At what share of As replaced by P is the Poisson's ratio of InAs (zinc blende) equal to 0.325, within 0.001? MACE-MPA-0 calculations in MACE 0.3.16 give the answer. Runs are possible only at the following settings: 0, 25, 50, 75 and 100 %.

At 50 % the result is 0.323.

Too low. One point gives no direction, so the next run is at 100 %, with 0.318.

A linear estimate from the last two runs puts the target near 30 %. The closest setting, 25 %, gives 0.325.

That result is close enough to 0.325. The search stops after three runs.

The table gives every run from this text in the order it was made.

| share replaced (%) | Poisson's ratio |
|---|---|
| 50 | 0.323 |
| 100 | 0.318 |
| 25 | 0.325 |